# The band gap of crystals of two elements and the search for a specified value

Calculations with TASK, performed in GPAW 26.7.0 for one candidate at a time, are used to find which of 12 crystals of two elements has a band gap of 2.911 eV to within 0.200 eV. All structures were first relaxed using PBE+D3(BJ), and the present calculations were performed on these relaxed structures.

As a basis for the selection, the table lists the previously known mean atomic mass of each candidate.

```
candidate,structure,mean atomic mass (u)
CdCl2,R-3m,61
ZrS2,CdI2 type,52
SeCl4,P2_12_12_1,44
HfCl4,P2/c,64
Sb2S3,R-3m,68
Bi2Se3,R-3m,131
InSe,R3m,97
Sb2Se3,R-3m,96
HfSe2,CdI2 type,112
MoS2,R3m,53
ZrSe2,CdI2 type,83
InS,R3m,73
```

Since earlier results for crystals of two elements show a smaller band gap mostly where the mean atomic mass is higher, the candidates are chosen with this in view.

1. For HfSe2, the first candidate, the band gap comes out as 1.087 eV.
2. As the result falls short of the target, the next candidate should have a lower mean atomic mass. ZrSe2, at 83 u, is chosen and yields 0.731 eV.
3. Contrary to expectation, the result for ZrSe2 moves away from the target. Since the mean atomic mass does not account for everything, the search is continued. Since the result is too low, the search moves to a lower mean atomic mass. The candidate ZrS2, whose mean atomic mass is 52 u, gives 1.374 eV.
4. Since the result is too low, the search moves to a lower mean atomic mass. The candidate SeCl4, whose mean atomic mass is 44 u, gives 2.856 eV.

It is thus the crystal that was sought, and the search ends here.